## Searching crystals that contain hafnium for a wanted formation energy

In this part we want to find which of 15 crystals that contain hafnium has a formation energy of -0.53 eV/atom, within 0.05 eV/atom. The formation energy is calculated for one candidate at a time with PET-OMat-S in UPET 0.3.1. For each candidate, the mean nearest-neighbour distance is known from previous calculations:

```
candidate      structure  mean nearest-neighbour distance (Å)
Hf2Ag             I4/mmm                                3.022
Hf2Ti3C2N3           R3m                                2.191
HfTa2C3             Immm                                2.253
HfW5N6              C2/m                                2.092
ZrHfTi2Si8          C222                                2.599
Hf5Ti3C4            P3m1                                2.355
Hf3Ge3N8              C2                                1.901
Zr2HfAl          Heusler                                3.009
HfSi2N4               Cc                                1.767
HfNbN             P4/nmm                                2.192
ZrHfNi6            P-6m2                                2.529
Hf2Si3C5            P3m1                                1.965
Ba2Mg3Hf2Co2        P2/m                                2.823
Zr2HfTi5N4          Amm2                                2.129
HfMn3Fe3Si5Ge         P1                                2.428
```

To pick candidates, we used a trend from earlier results for crystals that contain hafnium. There, a larger mean nearest-neighbour distance mostly comes with a higher formation energy.

1. First we calculated Zr2HfAl: -0.09 eV/atom.
2. Since this is too high, the next candidate should have a smaller mean nearest-neighbour distance. We chose ZrHfNi6 (2.529 Å) and got -0.50 eV/atom.

Since this is within the tolerance of the target, we can stop here.